**The share of Se replaced by S at which GeSe (single layer) reaches a target electron affinity**

At which share of Se replaced by S does GeSe (single layer) have an electron affinity of 3.25 eV, within 0.01 eV? We answer this question with PBE calculations in PySCF 2.15.1. The calculations use crystal structures that we relax beforehand with LDA. For this question, the available settings are 0, 25, 50, 75 and 100 %, and we cannot compute any values in between.

The first run, at 100 %, gives 3.11 eV. I start at one end of the range, and the result falls short. This leaves settings on one side only. With 50 %, the value becomes 3.17 eV.

The direction is right but the step is too small. At 25 %, further along, the result is 3.19 eV. Since the last step brings us closer without reaching the target, we go on to 0 %, which gives 3.25 eV. This lies within the tolerance of the target, so the search ends after four runs.